At which biaxial strain in the (001) plane does the density of Ta3NbWMo3 (Cmm2) reach 14.09 g/cm³, within 0.01 g/cm³? We answer this with PET-OMAD-S calculations in UPET. Only -0.5, 0, +0.5 and +1 % can be chosen as settings for a run.

We begin with 0 %, which gives 14.02 g/cm³. The current value is too low, and since stretching a crystal usually lowers its density, we choose -0.5 % for the next run. It yields 14.08 g/cm³. With this, we are within the tolerance of the target, and no further runs are needed.